**Screening of single layers for a target in-plane Young's modulus**

Among 9 single layers, a crystal with an in-plane Young's modulus of 137 N/m, within 3 N/m, was sought. The in-plane Young's modulus was calculated for one candidate at a time with revPBE in GPAW. Values of the mean nearest-neighbour distance from earlier calculations are collected below for all candidates.

| candidate | mean nearest-neighbour distance (Å) |
|---|---|
| WSe2 | 2.56 |
| WTe2 | 2.75 |
| WS2 | 2.43 |
| TiTe2 | 2.80 |
| NbTe2 | 2.82 |
| MoSeS | 2.47 |
| WO2 | 2.06 |
| TiS2 | 2.44 |
| WSeS | 2.47 |

Earlier results for single layers show that those with a larger mean nearest-neighbour distance mostly have a lower in-plane Young's modulus. This trend guided the choice of candidates. First, WTe2 was calculated. The result is 83 N/m. Too low. Moving to a smaller mean nearest-neighbour distance, the next candidate is WSe2 (2.56 Å), which yields 112 N/m. Connecting the last two results by a straight line gives a mean nearest-neighbour distance of about 2.40 Å for the target. The next candidate, WS2 (2.43 Å), gives 135 N/m. This crystal meets the criterion, and the search stops here.